## The volume per atom of Cs2PtCl6 (Fm-3m) as a function of pressure

For Cs2PtCl6 (Fm-3m), we seek the pressure at which the volume per atom comes to 24.391 Å³ within 0.200 Å³, using PBEsol calculations in Quantum ESPRESSO 7.5. Calculations are available only at 0, 1, 2, 3 and 4 GPa, so the answer must be chosen from these settings.

In the first run, at 0 GPa, the value obtained is 29.312 Å³. Because pressure lowers the volume per atom, a value that is too high calls for a move to 1 GPa. That setting gives 27.375 Å³. A linear estimate from the last two results puts the target at about 2.5 GPa, so the run is made at 3 GPa, the closest setting available, and gives 25.118 Å³. A straight line through the last two runs reaches the target near 3.6 GPa. The nearest available setting, 4 GPa, gives 24.352 Å³. This meets the target of 24.391 Å³ within the tolerance, and no further runs are needed.